### Pressure needed for a given density in SrHfAl2O6 (P4/mmm)

Search over pressure for SrHfAl2O6 (P4/mmm). Target density: 6.76 g/cm³ ± 0.01 g/cm³. Method PBE, program VASP. The available settings are 0, 1.5, 3 and 6 GPa, and no others can be run.

Starting at 6 GPa: 6.96 g/cm³. Current result: too high. Because pressure raises the density, 1.5 GPa is the setting to try next. The run gives 6.81 g/cm³. The last two runs put the target at about 0.0 GPa on a straight line. The closest setting, 0 GPa, gives 6.76 g/cm³. Close enough to the target of 6.76 g/cm³. Search finished.